**Determination of the biaxial strain in the (001) plane at which GaSb (zinc blende) attains a prescribed density**

The task is to find the biaxial strain in the (001) plane at which the density of GaSb (zinc blende) reaches 5.483 g/cm³, within 0.010 g/cm³. This is answered by calculations with PBE+D3 in VASP 6.6.1. Only the settings -2.4, -1.2, 0, +1.2 and +2.4 % are available for the runs.

At −2.4 %, the first calculation yields 5.566 g/cm³. The current value is too high. It is known that stretching a crystal usually lowers its density, so the search continues with 0 %, which yields 5.416 g/cm³. A linear estimate from the last two results places the target at about −1.1 %. The closest setting available, −1.2 %, gives 5.488 g/cm³. This lies within the tolerance of the target value, and no further runs are needed.